Tuning the minimum direct gap of Sr2MgNb2PbO9 (P-3m1) by pressure

Target: minimum direct gap of Sr2MgNb2PbO9 (P-3m1) equal to 3.322 eV, tolerance 0.010 eV. Variable: pressure. Method: PBE. Program: the unnamed code. Runs are available only at the following settings: 0, 5, 10, 15 and 20 GPa.

Run 1, at 10 GPa: 3.205 eV. The value is too low, and the direction of change is not yet known. A second run at 15 GPa gives 3.268 eV.

From a linear estimate the target lies at about 19.3 GPa. At 20 GPa, the nearest available setting, the value is 3.326 eV. At 20 GPa, with 3.326 eV, the condition is fulfilled, and the search ends after three runs.

All runs described above are listed below in order of execution.

```
pressure (GPa)  minimum direct gap (eV)
10                                3.205
15                                3.268
20                                3.326
```